Search over pressure for Ag3SbS3 (R3c). Target density: 5.64 g/cm³ ± 0.02 g/cm³. Method PBE, program unnamed. Only 0, 0.5, 1, 1.5 and 2 GPa are open for calculation.

Run 1: 0 GPa, result 5.41 g/cm³. As pressure raises the density, a value that is too low calls for a step toward 0.5 GPa. That run gives 5.53 g/cm³. Straight-line estimate: 0.96 GPa. Next run at 1 GPa, the nearest available, returns 5.64 g/cm³. This is within tolerance of the target, so the search ends.